We searched for the biaxial strain in the (001) plane that brings the minimum direct gap of AlGa4As5 (I-4) to 0.758 eV within 0.004 eV, calculating each setting with PBEsol in GPAW. Calculations are available only at -2.4, -1.6, -0.8 and 0 %, so the answer is limited to these settings.

Starting at 0 %, we obtain 0.694 eV. With the first run at an extreme setting giving too low a value, there was only one way to go, and -0.8 % was run next, giving 0.727 eV.

A straight line through the last two runs reaches the target at about -1.55 %. The nearest available setting is -1.6 %, which gives 0.757 eV. The result falls within the tolerance, so no further runs are needed. In total the search took three runs.